The target is a density of 2.66 g/cm³ for B6P (R-3m), with a tolerance of 0.01 g/cm³. The biaxial strain in the (10-10) plane is varied between runs, each calculated with PBEsol in VASP. At settings other than -2, -1, 0, +1 and +2 %, no runs could be done.

The calculation at +2 % serves as a starting point and gives 2.54 g/cm³. The current result is too low, and stretching a crystal usually lowers its density. This fixes the side on which the next setting is chosen. At +1 % the calculation gives 2.58 g/cm³. Drawing a straight line through the two most recent results gives an estimate of about −1.0 %. At the nearest available setting, −1 %, the value is 2.66 g/cm³. With 2.66 g/cm³ at −1 %, the target of 2.66 g/cm³ is met.